The task is to find the strain along [010] under uniaxial stress at which Zn2As2O7 (C2/m) has an effective hole mass of 1.79 mₑ, to within 0.01 mₑ. The answer is sought through PBE calculations in VASP. Runs can be performed only at -1, 0, +1 and +2 %.

Starting at 0 %, one obtains 1.66 mₑ.

This is too low, and a single run cannot show which way to move, so a second run is made at -1 %. It gives 1.62 mₑ.

The change moved away from the target, and +2 %, in the opposite direction, is tried next, giving 1.78 mₑ.

That result lies within the tolerance, and the search is complete.